Finding which of the 10 crystals that contain silicon has a formation energy of 0.2170 eV/atom, within 0.0300 eV/atom, meant calculating the candidates one after the other, which I did with LDA in VASP 6.6.1. Each candidate's volume per atom was already available from earlier calculations, and the table below lists them.

```
candidate   structure  volume per atom (Å³)
ZrNiSi2Ge2       F222                15.111
SiPbO4           Cmmm                10.581
HfSiC2           P3m1                12.734
TaNi6Si4        P-6m2                11.422
W2MoSi3Ge3         C2                13.897
CoPtSi4          R-3m                13.955
Os4Si3Ge           R3                13.603
Si5Ge            P3m1                20.236
ZrSi        rock salt                18.736
CdSiSb2          P3m1                29.639
```

The choice was guided by earlier results for crystals that contain silicon, where those with a larger volume per atom mostly also have a higher formation energy. To begin with I took SiPbO4, which gave -1.9752 eV/atom. The value fell short, so I went on to CdSiSb2, whose volume per atom of 29.639 Å³ is larger. It came out at 0.2185 eV/atom. This is therefore the crystal the search was meant to find, reached after two runs.